One candidate at a time, the maximum atomic spin moment of 11 crystals with the Heusler structure that contain silicon is calculated with PBEsol in Quantum ESPRESSO until one lies within 0.09 μB of 1.05 μB.

From earlier calculations, the densities of states near the Fermi level of the candidates are as follows.

<table>
<tr><th>candidate</th><th>DOS within 0.2 eV of the Fermi level (states/eV per atom)</th></tr>
<tr><td>MnFe2Si</td><td>0.99</td></tr>
<tr><td>V2MnSi</td><td>1.36</td></tr>
<tr><td>CrRu2Si</td><td>0.43</td></tr>
<tr><td>CrCo2Si</td><td>0.56</td></tr>
<tr><td>Co2NiSi</td><td>1.27</td></tr>
<tr><td>VMn2Si</td><td>0.72</td></tr>
<tr><td>MnCo2Si</td><td>0.29</td></tr>
<tr><td>MnNi2Si</td><td>0.68</td></tr>
<tr><td>VCo2Si</td><td>1.05</td></tr>
<tr><td>FeNi2Si</td><td>0.83</td></tr>
<tr><td>VFe2Si</td><td>0.94</td></tr>
</table>

Earlier results for crystals with the Heusler structure that contain silicon show that those with a higher density of states near the Fermi level mostly have a smaller maximum atomic spin moment, and this guides the choice.

The first candidate is Co2NiSi, with a maximum atomic spin moment of 0.90 μB.

The value lies below the target, so the search turns to a lower density of states near the Fermi level and takes VCo2Si, at 1.05 states/eV per atom. This gives 0.99 μB.

Its value matches the target of 1.05 μB within the tolerance, so the search ends here.